The aim is to find, among 12 crystals that contain indium, a crystal whose Debye temperature is 150.95 K within 6.00 K. Each candidate is calculated in turn with PET-OMat-S in UPET.

The mean atomic mass is available for all candidates and appears in the following table.

| candidate | structure | mean atomic mass (u) |
|---|---|---|
| AlInSbP | R3m | 74 |
| Al3InP2N2 | Pm | 36 |
| NbV2In | Ama2 | 77 |
| AlIn2SbAs2 | Cm | 88 |
| In7As3P4 | R3m | 82 |
| In2SeN | R-3m | 81 |
| GaInAg2Te4 | Ama2 | 114 |
| AlIn2As3 | I-4m2 | 80 |
| In2TlP3 | I-4m2 | 88 |
| AlGa4InAs3P3 | P1 | 62 |
| Ga4In2As3P3 | P1 | 69 |
| LaIn3 | Cu3Au type | 121 |

Earlier results for crystals that contain indium show that those with a higher mean atomic mass mostly have a lower Debye temperature. This guides the choice among the candidates.

Starting with NbV2In, the result is 261.07 K.

This result is too high, so the next candidate should have a higher mean atomic mass. It is GaInAg2Te4, with a mean atomic mass of 114 u, and gives 149.18 K.

This value is within the tolerance. The search ends with this crystal, after two runs.